Search among crystals of three elements for a given longitudinal speed of sound

Among 12 crystals of three elements, one with a longitudinal speed of sound of 9.24 km/s within 0.20 km/s is sought. PET-MAD-S 1.6 calculations in UPET, one candidate at a time. Each candidate with its mean atomic mass, known beforehand:

<table>
<tr><th>candidate</th><th>structure</th><th>mean atomic mass (u)</th></tr>
<tr><td>SrPbCl4</td><td>R-3m</td><td>73</td></tr>
<tr><td>Al3PN2</td><td>P3m1</td><td>23</td></tr>
<tr><td>TaVW2</td><td>Pmmm</td><td>150</td></tr>
<tr><td>OsBiP</td><td>Pmn2_1</td><td>143</td></tr>
<tr><td>Sr3P2O8</td><td>R-3m</td><td>35</td></tr>
<tr><td>ZnCdTe2</td><td>Pmc2_1</td><td>108</td></tr>
<tr><td>Al5As4P</td><td>R3m</td><td>47</td></tr>
<tr><td>ScVN2</td><td>R-3m</td><td>31</td></tr>
<tr><td>YAl2N3</td><td>P-3m1</td><td>31</td></tr>
<tr><td>MgNbMo2</td><td>P2/m</td><td>77</td></tr>
<tr><td>Pd2GeSn</td><td>Pmn2_1</td><td>101</td></tr>
<tr><td>CaP2C</td><td>R-3m</td><td>29</td></tr>
</table>

The search is guided by earlier results for crystals of three elements: where the mean atomic mass is higher, the longitudinal speed of sound is mostly lower.

1. The first candidate, OsBiP, gives 4.74 km/s.
2. Since the target is undershot, the next candidate is Al5As4P, whose mean atomic mass is lower at 47 u, and it returns 6.02 km/s.
3. Below the target, so a lower mean atomic mass is tried next. Al3PN2, at 23 u, gives 9.15 km/s.

Close enough to 9.24 km/s, so this is the crystal sought.